The aim was to find the strain along [100] under uniaxial stress at which Ta3CN2 (C2/m) has a uniaxial stress of 3.954 GPa, to within 0.400 GPa, using r2SCAN calculations in VASP. The available runs are restricted to -1, -0.5, +0.5 and +1 %, and intermediate settings were not computed.

The first run, at +0.5 %, gives 1.951 GPa. Given that more stretching needs more tensile stress, a value that is too low points toward +1 %, and the run there gave 3.842 GPa. With 3.842 GPa at +1 %, the target of 3.954 GPa is met, and the search ends after two runs.